**Finding the pressure at which YNbO4 (P-4m2) reaches a target mean nearest-neighbour distance**

The mean nearest-neighbour distance of YNbO4 (P-4m2) should come to 2.0960 Å, within 0.0006 Å. Calculations in VASP with SCAN show at which pressure this happens. Runs are possible only at 0, 5, 10, 15 and 20 GPa.

The first try uses 0 GPa and yields 2.1072 Å. The value so far is too high. Since pressure usually brings the atoms closer together, the next run uses 10 GPa. It gives 2.0990 Å. A straight line through the last two runs reaches the target near 13.7 GPa. The nearest available setting is 15 GPa, which gives 2.0984 Å. The last step helped but did not go far enough. We push on to 20 GPa, which gives 2.0959 Å. With this result inside the tolerance, the search ends. It takes four runs in all.